## Locating, among crystals with the wurtzite structure, a crystal of given minimum direct gap

Among 9 crystals with the wurtzite structure, I looked for one with a minimum direct gap of 3.11 eV within 0.20 eV, calculating the minimum direct gap with HSE06 in VASP for one candidate at a time. Earlier calculations provide the mean nearest-neighbour distance for each of the candidates. These values are collected in the table below.

| candidate | mean nearest-neighbour distance (Å) |
|---|---|
| MgO | 1.971 |
| CdTe | 2.841 |
| CdSe | 2.660 |
| HgS | 2.565 |
| MgSe | 2.573 |
| InSb | 2.831 |
| MgS | 2.448 |
| MgTe | 2.795 |
| GaN | 1.946 |

The choice of candidates was guided by earlier results for crystals with the wurtzite structure, in which a larger mean nearest-neighbour distance was mostly accompanied by a smaller minimum direct gap. My first calculation was for MgO, giving 5.17 eV. Since the result is above the target, the next candidate was MgS, with a larger mean nearest-neighbour distance of 2.448 Å. This gave 4.53 eV. That is too high. Moving to a larger mean nearest-neighbour distance, I calculated MgTe, whose mean nearest-neighbour distance is 2.795 Å, and found 3.31 eV. This matches the target of 3.11 eV within the tolerance, so the search ended here after three runs.